Our aim was to find a candidate among 12 films that contain scandium with an electron affinity within 0.070 eV of 3.200 eV. The calculations were done one crystal at a time in GPAW with PBEsol. From earlier calculations we already know the mean nearest-neighbour distance for every candidate. These values are shown here:

```
candidate	crystal structure	film	mean nearest-neighbour distance (Å)
ScInSe3(11-20)	P6_3/mmc	8.6 Å	2.5742
Sc2GeS4(100)	I-4m2	5.2 Å	2.4268
Sc2GeTe2Se2(100)	Imm2	5.6 Å	2.6076
ScInO3(0001)	R-3	14.3 Å	2.0599
ScBN2(11-20)	P3m1	4.6 Å	1.6299
ScAlN2(110)	P4/mmm	8.6 Å	2.0674
ScInN2(11-20)	P3m1	5.3 Å	2.0466
ScAlIn2As4(11-20)	P3m1	10.6 Å	2.5432
ScAlInN3(11-20)	P3m1	6.2 Å	2.0155
ScAgS2(11-20)	R3m	3.7 Å	2.4256
Sc2O3(0001)	P-3m1	5.5 Å	2.1103
ScP(110)	rock salt	3.7 Å	2.4862
```

Our choice was guided by earlier results for films that contain scandium, where those with a larger mean nearest-neighbour distance mostly also have a larger electron affinity.

1. First we calculated Sc2GeS4(100): 4.068 eV.
2. Since this is too high, the next candidate should have a smaller mean nearest-neighbour distance. We chose ScAlN2(110) (2.0674 Å) and got 2.396 eV.
3. This is lower than we want, so we went to ScAgS2(11-20), whose mean nearest-neighbour distance of 2.4256 Å is larger. We get 3.935 eV.
4. This is higher than we want, so we went to Sc2O3(0001), whose mean nearest-neighbour distance of 2.1103 Å is smaller. We get 3.185 eV.

This crystal fits the target of 3.200 eV, and the search ends after four runs.